Setting the uniaxial stress of ZrHf3O8 (Amm2) by strain along [001] under uniaxial stress

The uniaxial stress of ZrHf3O8 (Amm2) depends on the strain along [001] under uniaxial stress. Target: 3.1 GPa, tolerance 0.6 GPa. Each run is an r2SCAN calculation in VASP. We can run at -2, -1, +1 and +2 % and at no other setting.

At −1 %, the first calculation gives −3.2 GPa.

The last result was too low. The next step follows because more stretching needs more tensile stress. It is +1 %, which gives 3.0 GPa.

The result is close enough to 3.1 GPa. The search ends here, after two runs.